In this example we ask at which biaxial strain in the (010) plane the effective hole mass of WSb2O6 (Aea2) reaches 1.08 mₑ, within 0.05 mₑ. We answer the question with calculations using PBEsol in CP2K 2026.2. Only the settings -2, 0, +1 and +2 % are available for the calculations.

Our starting point is 0 %, which gives 1.83 mₑ.

So far the result is too high. To find out which direction lowers it, we try -2 % and obtain 1.10 mₑ. The value agrees with the target of 1.08 mₑ within the tolerance, which concludes the search after two runs.